Calculations with PET-OMAD-S, run in UPET, are used here to find which of 15 crystals that contain aluminium has an elastic constant C13 of 97.9 GPa, within a tolerance of 4.0 GPa, testing one candidate at a time. The starting point is the formation energy of each candidate, which earlier calculations have already supplied:

```
candidate,structure,formation energy (eV/atom)
Nb4AlRuC2,P-3m1,-0.480
Ta3Al3N8,R-3m,-1.174
Al7SbAs6,R3m,-0.371
AlGa2AsP2,I-4m2,-0.421
NbAl7Rh3W,P312,-0.397
AlIn2As3,P3m1,-0.255
Al2Ga3InN6,R3,-0.786
Zr4AlGe,P-6m2,-0.518
LuZnAlC2,P-4m2,0.108
LiZn2Al2,P4/nmm,0.004
AlGa5N6,P3m1,-0.756
Al6AsPN4,P3m1,-0.868
Y2AlP3,P-6m2,-1.034
NbAlRh2,P4/mmm,-0.765
AlIn2Sb2N,I-4m2,0.138
```

Among crystals that contain aluminium, a higher formation energy has mostly gone together with a lower elastic constant C13 in earlier results, and the search makes use of this.

The calculation for LiZn2Al2, the first candidate, gives 38.6 GPa. Since the value falls short, the search moves to Zr4AlGe, whose formation energy of -0.518 eV/atom is lower. It gives 46.8 GPa. The last result lies below the target, which calls for a lower formation energy. The candidate Y2AlP3, at -1.034 eV/atom, yields 46.3 GPa. With Y2AlP3, the value went the wrong way despite the rule of thumb. Clearly the formation energy is not the only factor, and the search continues. Since the value falls short, the search moves to Ta3Al3N8, whose formation energy of -1.174 eV/atom is lower. It gives 100.4 GPa. The target of 97.9 GPa has now been reached closely enough, and this crystal ends the search after four runs.